For Si3N4 (P31c), the biaxial strain in the (11-20) plane is varied until the effective hole mass reaches 1.40 mₑ, within 0.01 mₑ. Each value comes from PBEsol in VASP. Only the settings -1, -0.5, 0, +0.5 and +1 % are available for runs.

A first run at 0 % yields 1.37 mₑ. The value is too low. With a single point the direction is unclear, so we try -0.5 %, which gives 1.36 mₑ. A straight line through the two latest runs hits the target near +1.50 %, so the next run is at +1 %. It gives 1.42 mₑ. A straight line through the last two runs reaches the target at about +0.50 %. The nearest available setting is +0.5 %, which gives 1.40 mₑ. This meets the target of 1.40 mₑ within tolerance, and the search ends after four runs in total.